The aim was to find, among 13 crystals that contain tantalum, a crystal whose maximum zone-centre phonon frequency without LO shift equals 319.17 cm⁻¹ to within 20.00 cm⁻¹. Each candidate was calculated in turn using PET-MAD-S 1.6 in UPET 0.3.1.

Earlier calculations provide the bulk modulus of each candidate. These are collected in the following table.

\begin{tabular}{lrr}
\hline
candidate & structure & bulk modulus (GPa) \\
\hline
TaAs2 & I4/mmm & 128.2 \\
Ta2WMo2 & C2/m & 184.4 \\
TaNbN2 & P4/mmm & 268.8 \\
TaNb2 & cubic Laves & 164.4 \\
TaNb3WC5 & R3m & 267.0 \\
TaVC & P3m1 & 222.5 \\
TiTaMoSi6 & P2 & 169.8 \\
HfTaW2Mo2 & Imm2 & 197.9 \\
ScTi4TaGa8 & C2/m & 107.8 \\
TaWSi3Ge & Cm & 168.8 \\
Ta3NbC2 & P3m1 & 240.0 \\
Ti2TaMo3 & P4/mmm & 163.8 \\
TaAl6W & C2/m & 141.6 \\
\hline
\end{tabular}

Among crystals that contain tantalum, earlier results show that a higher bulk modulus generally goes with a higher maximum zone-centre phonon frequency without LO shift. This trend guided the choice of candidates.

1. The search started with Ti2TaMo3, yielding 268.15 cm⁻¹.
2. To raise the value, a candidate with a higher bulk modulus was selected. Ta2WMo2, with 184.4 GPa, gave 200.15 cm⁻¹.
3. Against expectation, Ta2WMo2 took the value further from the target. The bulk modulus therefore does not determine the outcome on its own, and the search proceeded. With the result below the target, the search moved to TaVC, whose bulk modulus is higher at 222.5 GPa, and obtained 656.81 cm⁻¹.
4. Fitting a straight line to the last two results suggests a bulk modulus of roughly 194.3 GPa. HfTaW2Mo2, at 197.9 GPa, is the closest of the candidates left and gave 322.52 cm⁻¹.

As the value lies within the tolerance, this is the crystal sought, found after four runs.